Finding the strain along [001] under uniaxial stress at which WO3 (P4/ncc) reaches a target refractive index at 193 nm

The question is at which strain along [001] under uniaxial stress the refractive index at 193 nm of WO3 (P4/ncc) reaches 1.20, within 0.01. This can be answered with calculations using r2SCAN in VASP 6.6.1. Only the following settings can be run: -0.75, 0, +0.75 and +1.5 %.

At +0.75 % the result is 1.24.

Too high so far. To see which way the value moves, a second run at 0 % is needed, and it gives 1.17.

The search ends without a match. Settings 0 % and +0.75 % are neighbours, and their results bracket 1.20, yet both fall outside the tolerance. Of the two, 0 % comes closest at 1.17. Interpolating linearly between them puts the target at roughly +0.32 %.